We screened 16 crystals that contain indium for a volume per atom of 25.69 Å³, within 0.70 Å³, by calculating one candidate at a time with PBEsol in the unnamed code.

The previously known mean atomic mass of the candidates is tabulated below.

\begin{tabular}{lr}
\hline
candidate & mean atomic mass (u) \\
\hline
GaInTlAs3 (C222\_1) & 102 \\
InP (I4/mmm) & 73 \\
InSb (I4/mmm) & 118 \\
In2Se3 (P-1) & 93 \\
BaZrNbInO6 (F-43m) & 53 \\
In3HSe (Pm-3m) & 85 \\
Ga3InP4 (Cm) & 56 \\
InS (Pnnm) & 73 \\
InSb3 (R3m) & 120 \\
InH (CsCl type) & 58 \\
MgInGaO4 (R3m) & 39 \\
InMo3Se3 (P6\_3/m) & 91 \\
Ga3InAs4 (P-43m) & 78 \\
AgInTe2 (I-42d) & 119 \\
Ti2InN (P6\_3/mmc) & 56 \\
Al3InSb4 (Cm) & 85 \\
\hline
\end{tabular}

Previous results on crystals that contain indium showed the mean atomic mass and the volume per atom mostly rising together, those with a higher mean atomic mass having a larger volume per atom. This guided the search.

The search started with MgInGaO4 and obtained 11.67 Å³.

The result fell short of the target, so a candidate with a higher mean atomic mass was calculated next. For In2Se3, with 93 u, the result was 25.92 Å³.

The search among crystals ended here, as this candidate matched the target within the tolerance.